In this protocol the pressure is varied until the volume per atom of CsInSO (Pmm2), calculated with PBE in VASP, matches 27.093 Å³ within 0.100 Å³. Runs are available at 0, 1.5, 3 and 4.5 GPa and at no other setting.

We begin at 0 GPa, where the calculation yields 28.070 Å³. As the current result is too high and pressure lowers the volume per atom, the search continues on the side this indicates, with 1.5 GPa. That run gives 27.048 Å³. The target of 27.093 Å³ is thus met within the tolerance, which concludes the search. An interpolation between the calculated points indicates that the value would equal 27.093 Å³ at roughly 1.43 GPa.